## Tuning the volume per atom of NbN (WC type) by pressure

Using MACE with MACE-MPA-0, we change the pressure for NbN (WC type) until its volume per atom lies within 0.01 Å³ of 10.62 Å³. Only 0, 3, 6, 9 and 12 GPa are available as settings for the runs.

A first calculation at 6 GPa yields 10.76 Å³. So far the result is too high, and pressure lowers the volume per atom. The search therefore moves to 9 GPa and obtains 10.69 Å³. From a straight line through the last two points, the target lies at about 12.0 GPa. At 12 GPa, the nearest available setting, the run gives 10.62 Å³. That meets the target 10.62 Å³ within the tolerance. Search complete after three runs.